### KLaZr2O6 (I-42m): setting the minimum direct gap through the choice of pressure

I searched for the pressure that gives KLaZr2O6 (I-42m) a minimum direct gap of 3.891 eV, accepting a deviation of 0.006 eV. All runs used LDA with GPAW. No settings other than 0, 1.5, 3 and 4.5 GPa can be used for the runs.

At 0 GPa, the calculation gives 3.817 eV. An extreme setting was used first, and the value it produced is too low. The remaining options are all on one side, so the next run is at 3 GPa, with the result 3.895 eV. This meets the target within the tolerance. The search is complete after two runs. By interpolating the calculated results, the setting for exactly 3.891 eV comes out at approximately 2.85 GPa.